So here's the problem: for SiGe (P-3m1), what thickness of a hydrogen-capped film with (11-20) faces gives an electron affinity of 3.508 eV, to within 0.020 eV? We'll work it out with PBE calculations in CP2K 2026.2. We can only run the calculation at a fixed set of settings, namely 5.9, 7.9, 9.9 and 11.9 Å.

So first we try 5.9 Å. That gives 3.127 eV. So the opening run was at the edge of the range, and it gave too low a value. There is no room to go further out, which means every remaining candidate is on one side. We take 7.9 Å next and get 3.320 eV. We're closer but still short of the target, so we go on to 9.9 Å. That gives 3.451 eV. That step went the right way, but not far enough, so we go further, to 11.9 Å. It gives 3.512 eV. This is close enough to the target of 3.508 eV, and we can stop.